We searched 11 crystals of space group P3m1 for an elastic constant C11 of 116.6 GPa (within 20.0 GPa). The elastic constant C11 of each candidate was computed in turn with PET-OMAD-S in UPET. Each candidate's mean nearest-neighbour distance is already available from earlier calculations, and we list these values here.

| candidate | mean nearest-neighbour distance (Å) |
|---|---|
| GaIn4As3N8 | 2.05 |
| Cd8TeSe3S4 | 2.56 |
| Mg2ZnAsP | 2.56 |
| MgCd3Te2S2 | 2.59 |
| Si3SnPbC3 | 2.04 |
| GeSn2Se2S | 2.79 |
| Zn5CdTe6 | 2.65 |
| Cd2HgTe3 | 2.81 |
| Si4GeC5 | 1.89 |
| AlIn5As3P3 | 2.54 |
| TiTaNbN3 | 2.14 |

Earlier results for crystals of space group P3m1 show that those with a larger mean nearest-neighbour distance mostly have a lower elastic constant C11, and we use this to guide the choice among them. The search starts with Zn5CdTe6, which gives 73.4 GPa. To bring the result up, we pick a crystal with a smaller mean nearest-neighbour distance, namely Cd8TeSe3S4 (2.56 Å), and obtain 73.4 GPa. The result falls short of the target, which points to a smaller mean nearest-neighbour distance. We therefore take AlIn5As3P3 (2.54 Å) and obtain 107.2 GPa. The result falls within the tolerance, so this is the crystal the search was after.